This page tracks a search among 13 films that contain antimony. The goal is an ionisation energy of 5.36 eV, give or take 0.05 eV. Candidates are calculated one by one with r2SCAN in the unnamed plane-wave code.

The mean nearest-neighbour distance of every candidate is already known from earlier calculations. Here they are.

\begin{tabular}{lrrr}
\hline
candidate & crystal structure & film & mean nearest-neighbour distance (Å) \\
\hline
Al2Ga3InSb6(10-10) & P31m & 6.6 Å & 2.655 \\
AlInSbN(11-20) & P3m1 & 3.9 Å & 2.061 \\
Ga5Sb3As2(100) & Imm2 & 4.2 Å & 2.485 \\
Al2Ga2InSb5(11-20) & R3m & 6.6 Å & 2.672 \\
BSbO4(110) & I4\_1/amd & 6.7 Å & 1.591 \\
CaMg2Sb2(10-11) & P-3m1 & 7.1 Å & 2.815 \\
Ga2InB2Sb5(11-20) & R3m & 8.2 Å & 2.431 \\
NaCdSb(010) & Pnma & 7.1 Å & 2.955 \\
Be5Sn5Sb4P6(110) & – & 10 Å, Sb at the surface & 2.282 \\
Al4GaSb5(100) & Imm2 & 4.3 Å & 2.607 \\
GaBSb2(11-20) & R3m & 4.0 Å & 2.305 \\
Mg2SbN3(110) & Cmc2\_1 & 15.4 Å & 1.990 \\
BaSrCa2Sb2O(100) & I4mm & 4.8 Å & 2.712 \\
\hline
\end{tabular}

For films that contain antimony, earlier results link mean nearest-neighbour distance and ionisation energy. As the mean nearest-neighbour distance rises, the ionisation energy usually falls. The choice follows that link.

For BSbO4(110), the first candidate, we get 8.45 eV.

Since the value is too high, we look for a larger mean nearest-neighbour distance. Ga5Sb3As2(100) has 2.485 Å. It gives 5.21 eV.

Drawing a straight line through the last two results gives a mean nearest-neighbour distance of about 2.444 Å. We pick Ga2InB2Sb5(11-20), whose mean nearest-neighbour distance of 2.431 Å is closest. It gives 4.73 eV.

The result for Ga2InB2Sb5(11-20) moved away from the target, against the rule of thumb. So the mean nearest-neighbour distance is not all that matters. Since the value is too low, we look for a smaller mean nearest-neighbour distance. Be5Sn5Sb4P6(110) has 2.282 Å. It gives 4.77 eV.

The result is below the target. The next candidate should have a smaller mean nearest-neighbour distance. We take AlInSbN(11-20), whose mean nearest-neighbour distance is 2.061 Å, and get 5.34 eV.

The result is close enough to the target. So this crystal is the one we wanted.